Search of crystals of space group F-43m for a crystal of given Young's modulus

This brief looks among 13 crystals of space group F-43m for one with a Young's modulus of 59.4 GPa, with a tolerance of 10.0 GPa. Runs use PET-OMAD-S in UPET, one candidate at a time. Known mean nearest-neighbour distances from earlier calculations, one per candidate:

```json
[
  {"candidate": "HfSi5N8", "mean nearest-neighbour distance (Å)": 1.8592},
  {"candidate": "TiSi5N8", "mean nearest-neighbour distance (Å)": 1.8496},
  {"candidate": "AlAgPtRu", "mean nearest-neighbour distance (Å)": 2.6641},
  {"candidate": "BaSrNbAlO6", "mean nearest-neighbour distance (Å)": 2.1115},
  {"candidate": "Li2InAg", "mean nearest-neighbour distance (Å)": 2.8082},
  {"candidate": "HfAl2Ru", "mean nearest-neighbour distance (Å)": 2.7276},
  {"candidate": "NaLiSiH6", "mean nearest-neighbour distance (Å)": 1.7389},
  {"candidate": "NbAlAgRu", "mean nearest-neighbour distance (Å)": 2.7185},
  {"candidate": "Si7PbC8", "mean nearest-neighbour distance (Å)": 1.9097},
  {"candidate": "ZrSi5N8", "mean nearest-neighbour distance (Å)": 1.8605},
  {"candidate": "Li2GaIr", "mean nearest-neighbour distance (Å)": 2.5619},
  {"candidate": "MgIn4CdTe8", "mean nearest-neighbour distance (Å)": 2.8511},
  {"candidate": "Li2MgCd", "mean nearest-neighbour distance (Å)": 2.8942}
]
```

Within crystals of space group F-43m, earlier results link a larger mean nearest-neighbour distance to a lower Young's modulus in most cases. I let this steer the search.

First, Li2MgCd: 38.7 GPa. Since the value falls short, I move to a smaller mean nearest-neighbour distance and choose Li2InAg (2.8082 Å). The result is 49.9 GPa. This is the crystal I was looking for, so the search ends here.